Starting from 11 crystals that contain tungsten, candidates were calculated one by one with GFN1-xTB in tblite to find one with an effective electron mass of 1.332 mₑ, within 0.020 mₑ.

Values of the band gap were available from earlier calculations for all candidates. They are collected in the table below.

```
candidate	structure	band gap (eV)
WSe2	P6_3/mmc	1.35
W3MoS8	Imm2	1.42
W4SeS7	Cm	1.73
W2Se3S	P3m1	1.40
WMo3Se12	P4	0.31
W3MoSe4S4	P3m1	0.97
W4SeS7	P3m1	1.23
W2Mo2Se3S5	Cm	1.37
W3MoSe2S6	Imm2	1.15
W4TeS7	P3m1	0.79
WMoSe4	P-3m1	0.97
```

Earlier results for crystals that contain tungsten showed that those with a larger band gap mostly had a smaller effective electron mass. This guided the choice of candidates.

The search started from WMoSe4, which gave 1.114 mₑ.

To raise the value, a smaller band gap was needed. W4TeS7, with a band gap of 0.79 eV, came next and gave 0.926 mₑ.

Contrary to the rule of thumb, W4TeS7 took the value further from the target. The band gap alone did not decide the outcome, and the search went on. Since the value was too low, WMo3Se12 was calculated next, as its band gap of 0.31 eV was smaller. The result was 1.319 mₑ.

With this, the crystal matching 1.332 mₑ had been found, after three runs.